Search among crystals of space group I4_1/amd for a specified longitudinal speed of sound

Among 9 crystals of space group I4_1/amd, the one with a longitudinal speed of sound of 6.3 km/s, within 0.1 km/s, was sought. The longitudinal speed of sound was calculated for one candidate at a time with r2SCAN in VASP 6.6.1. Values of the mean nearest-neighbour distance, obtained in earlier calculations, are available for all candidates and are listed below.

```
candidate	mean nearest-neighbour distance (Å)
ZrSiO4	1.7101
SrSi2	2.6116
ThSiO4	1.7613
ThGeO4	1.8600
TiO2	1.9375
ZrSiS4	2.2058
ZrSiSe4	2.3530
IrO2	1.9875
SnO2	2.0549
```

The selection was guided by earlier results for crystals of space group I4_1/amd, in which a larger mean nearest-neighbour distance is mostly accompanied by a lower longitudinal speed of sound.

For SrSi2, the first candidate, the calculation gave 5.6 km/s.

A crystal with a smaller mean nearest-neighbour distance was needed after this low value, and ZrSiSe4, at 2.3530 Å, was calculated, giving 4.9 km/s.

Contrary to expectation, the result for ZrSiSe4 lies further from the target, so the mean nearest-neighbour distance alone is not decisive. Further candidates were then calculated. As the value fell short of the target, SnO2, whose mean nearest-neighbour distance is smaller at 2.0549 Å, was calculated next and gave 6.3 km/s.

The search was accordingly concluded, this crystal being the one that was looked for.